# Adjusting biaxial strain in the (0001) plane to reach a target in-plane stress in GaIn2As3 (P6_3mc)

We want the biaxial strain in the (0001) plane at which GaIn2As3 (P6_3mc) has an in-plane stress of 1.1 GPa, to within 0.1 GPa. The runs below use PBE in GPAW. For this question, the choice is limited to -1, -0.5, +0.5 and +1 %, since those are the only settings at which runs are possible.

Starting at -0.5 %, we obtain -0.6 GPa. The current value is too low, and more stretching needs more tensile stress. This points to +0.5 % as the next setting. The run gives 0.6 GPa. A linear estimate from the last two runs puts the target near +0.92 %. We run at +1 %, the closest available setting, and get 1.1 GPa. That result is close enough to the target, and the search ends.